At which biaxial strain in the (0001) plane does the minimum direct gap of BiFeO3 (R3c) reach 0.82 eV, within 0.01 eV? PBEsol calculations in GPAW 26.7.0 answer this. Only the settings -1.5, 0, +1.5 and +3 % can be computed.

At 0 %, the first run yields 0.86 eV.

One run cannot show the direction for a value above the target. A run at -1.5 % is added and gives 0.82 eV. The value falls within the tolerance, and no further runs are needed.